## Identification of a crystal with a given band gap among crystals of four elements

The target is a band gap of 1.506 eV, with a tolerance of 0.100 eV, and the candidates are 8 crystals of four elements. Their band gap is calculated individually with HSE03 in the unnamed plane-wave code. All calculations use structures relaxed beforehand with r2SCAN.

The following table lists the candidates together with the mean atomic mass of each, already known.

<table>
<tr><th>candidate</th><th>structure</th><th>mean atomic mass (u)</th></tr>
<tr><td>Si2Ge4SnPb</td><td>I-4</td><td>84.07</td></tr>
<tr><td>MgHfAl2O6</td><td>P-3m1</td><td>35.28</td></tr>
<tr><td>ZrTiCo2As2</td><td>P-4m2</td><td>67.80</td></tr>
<tr><td>ZrTiCo2Bi2</td><td>P-4m2</td><td>112.49</td></tr>
<tr><td>ZrTiPb2O6</td><td>R3m</td><td>64.95</td></tr>
<tr><td>SrHg2AsP</td><td>P4mm</td><td>118.94</td></tr>
<tr><td>ZrTiCo2Sb2</td><td>P-4m2</td><td>83.41</td></tr>
<tr><td>CsLiCoF4</td><td>P4/mmm</td><td>39.25</td></tr>
</table>

In earlier results for crystals of four elements, the mean atomic mass and the band gap mostly move in opposite directions, a higher mean atomic mass corresponding to a smaller band gap. This trend directs the search.

The search begins with ZrTiCo2Sb2. Its band gap is 1.292 eV.

This is too low, so a crystal with a lower mean atomic mass is taken next: ZrTiPb2O6, with a mean atomic mass of 64.95 u. It gives 3.855 eV.

Since the value is too high, the search moves to a higher mean atomic mass and takes ZrTiCo2As2 (67.80 u), which yields 1.528 eV.

This is the crystal that was looked for, and the search stops here.